Among 15 crystals that contain carbon, I wanted one with a mean nearest-neighbour distance of 2.3874 Å, to within 0.0400 Å. The mean nearest-neighbour distance was calculated with LDA in GPAW 26.7.0 for one candidate at a time.

The candidates, with their known mean atomic mass:

```
candidate  structure  mean atomic mass (u)
Lu3TlC         Pm-3m                   148
CrBC           P-6m2                    25
TiTaCN        P4/mmm                    64
Hf2AsC          R-3m                   111
SiGe6C3           Cm                    50
HC             P-3m1                     7
Ti2NbSiC2      P-6m2                    40
HfTaSiC          R3m                   100
SiPbC2         P-4m2                    65
TaWMo2C4        P3m1                    76
Ge2Pb3C         P3m1                   130
TiC           P6_3mc                    30
WMoSiC          P3m1                    80
CO2           P6_222                    15
NbAlC2        P6_3mc                    36
```

Earlier results for crystals that contain carbon show that those with a higher mean atomic mass mostly have a larger mean nearest-neighbour distance. I used this to guide the choice. I started with SiPbC2, which gives 1.9945 Å. That is too low, so next is a crystal with a higher mean atomic mass: Hf2AsC, with 111 u. It gives 2.3983 Å. This is the crystal I was looking for, so the search ends here.